Goal: a bulk modulus of 44.40 GPa ± 3.00 GPa among 11 crystals that contain zinc. Candidates are calculated one by one (MACE-MPA-0, MACE 0.3.16). From earlier calculations, the candidates have the following mean nearest-neighbour distances.

| candidate | mean nearest-neighbour distance (Å) |
|---|---|
| Zr4Zn3SnO12 (Im-3) | 2.12 |
| ZnIn4CuO8 (F-43m) | 2.10 |
| Ba4ZnCu2HgO8 (I4/mmm) | 2.14 |
| Zn3WN4 (Pmc2_1) | 1.89 |
| Zn3CdTe2Se2 (P-4m2) | 2.60 |
| Mg2ZnCu3 (R-3m) | 2.65 |
| Ca2Zn2CdO5 (R3m) | 2.10 |
| Rb4ZnAsP (R3m) | 2.97 |
| ZnCdSeO (I2_12_12_1) | 2.20 |
| ZnBeCdS3 (P3m1) | 2.26 |
| Mg2ZnCdSeS3 (Amm2) | 2.47 |

Earlier results for crystals that contain zinc show that those with a larger mean nearest-neighbour distance mostly have a lower bulk modulus. This guides the choice.

The first run, for Mg2ZnCdSeS3, gives 52.69 GPa.

The result is too high. Zn3CdTe2Se2, with the larger mean nearest-neighbour distance of 2.60 Å, follows and gives 46.43 GPa.

The result meets 44.40 GPa within the tolerance, and this crystal is the one looked for.